## Finding the shear strain between [100] and [001] at which WMo2 (Fmmm) reaches a target mean nearest-neighbour distance

To find the shear strain between [100] and [001] at which the mean nearest-neighbour distance of WMo2 (Fmmm) is 2.714 Å, within 0.002 Å, I ran a series of calculations with PBEsol in VASP. I should add that I can only run the calculations at 0, +1.2, +2.4 and +3.6 % and at nothing in between.

At +1.2 %, the first calculation came out at 2.700 Å. It was too low, and without a second point I had no idea which way to go, so I ran +2.4 % as well, giving 2.684 Å.

A linear estimate from the last two runs gives roughly +0.2 %, and since 0 % is the nearest available setting, I ran that and obtained 2.715 Å. Since this lies within the tolerance, the search was complete after three runs.